## Dependence of the uniaxial stress of BaNi2AsP (P4mm) on strain along [110] under uniaxial stress

The search determines the strain along [110] under uniaxial stress at which the uniaxial stress of BaNi2AsP (P4mm) reaches 0.86 GPa to within 0.10 GPa, using PBE calculations in VASP. Results are available solely for -1.6, -0.8, +0.8 and +1.6 %.

A first calculation at -1.6 % yields -1.01 GPa. With the current value too low, the search moves to +0.8 %, because more stretching needs more tensile stress. This setting gives 0.48 GPa.

By a straight line through the two latest runs, the target lies at about +1.41 %, so +1.6 % is next, giving 0.93 GPa. This is within the tolerance of the target, and the search ends.